### Setting the effective hole mass of Cu2BrCl (P3m1) by biaxial strain in the (0001) plane

Using tblite 0.8.0 at the GFN1-xTB level, we searched for the biaxial strain in the (0001) plane giving Cu2BrCl (P3m1) an effective hole mass of 3.798 mₑ, within 0.010 mₑ. Only -0.8, 0, +0.8 and +1.6 % can be used as settings for the runs.

At 0 % the result is 3.660 mₑ. Too low, but a single run gives no direction, so we added a run at +0.8 %. It gives 3.565 mₑ. Drawing a straight line through the last two results suggests about -1.16 %. The nearest setting we can use is -0.8 %, giving 3.792 mₑ. That is within the tolerance of the target, so the search stops here.